Calculations with PBE in the unnamed code were used to establish the biaxial strain in the (001) plane at which Ta2NbAsO10 (Amm2) attained a density of 4.899 g/cm³, with a tolerance of 0.020 g/cm³. The grid of settings comprised -1.5, 0, +1.5 and +3 % only.

A first calculation was made at 0 % and gave 4.999 g/cm³. The run so far had given a value that was too high. The next setting, +3 %, was taken on the side indicated because stretching a crystal usually lowers its density. It yielded 4.800 g/cm³.

From the last two points, a linear estimate put the target at roughly +1.5 %. The closest setting, +1.5 %, was used next and gave 4.898 g/cm³. This agreed with the target of 4.899 g/cm³ within the tolerance, and no more runs were needed after three runs.

For reference, the runs were collected in the table below, arranged in the sequence in which they were made.

| strain (%) | density (g/cm³) |
|---|---|
| 0 | 4.999 |
| 3 | 4.800 |
| 1.5 | 4.898 |